I searched for the biaxial strain in the (001) plane that gives SiGeSnN4 (P2_1/m) a mean nearest-neighbour distance of 1.7841 Å, accepting a deviation of 0.0007 Å. All runs used LDA with VASP. Runs are possible at -3, -2, -1 and 0 % and at no other settings.

At 0 %, the calculation gives 1.7978 Å.

Because stretching a crystal usually moves its atoms apart, and the current value is too high, the appropriate next step is −2 %. The run there gives 1.7893 Å.

A straight line through the last two runs reaches the target at about −3.2 %. The nearest available setting is −3 %, which gave 1.7839 Å.

At −3 %, the result of 1.7839 Å meets the target of 1.7841 Å. This took three runs.